HSE06 calculations in VASP are run one candidate at a time to find which of 14 crystals that contain tungsten has a minimum direct gap of 2.205 eV, within 0.030 eV. Before these calculations, all structures were relaxed with PBE+D3(BJ).

For every candidate, the mean atomic mass is known in advance:

```
candidate        mean atomic mass (u)
W3MoS8 (Pmm2)                   75.33
Cu2WS4 (P-42m)                  62.74
W2Se3S (P3m1)                  106.11
WMoTe2S2 (P3m1)                 99.85
WSeS (R3m)                      98.29
W3MoSe6S2 (Pm)                  98.78
WTeS (P-3m1)                   114.50
WMoTe2S2 (Cm)                   99.85
W2SeS3 (P2_1/m)                 90.47
WTeS (R3m)                     114.50
WMoTe2Se2 (Pm)                 115.49
W3Se2S4 (Cm)                    93.08
W3MoTe8 (Pmm2)                 139.02
WMoS4 (C2/m)                    68.01
```

Among crystals that contain tungsten, a higher mean atomic mass has mostly gone with a smaller minimum direct gap in earlier results. The search uses this as a guide.

Starting with Cu2WS4, the minimum direct gap comes out as 2.584 eV. Too high. Next comes W2SeS3, whose mean atomic mass is higher at 90.47 u, and it gives 1.876 eV. A straight line through the last two results puts the target at a mean atomic mass of about 77.58 u. Of those left, W3MoS8 (Pmm2) comes nearest (75.33 u), and it gives 1.997 eV. Too low. Next comes WMoS4 (C2/m), whose mean atomic mass is lower at 68.01 u, and it gives 2.161 eV. After four runs, no crystal matching the target of 2.205 eV was found. The results and the search rule place the required mean atomic mass between 62.74 u and 68.01 u. No remaining candidate lies in this interval. Closest so far: WMoS4 (C2/m), with 2.161 eV.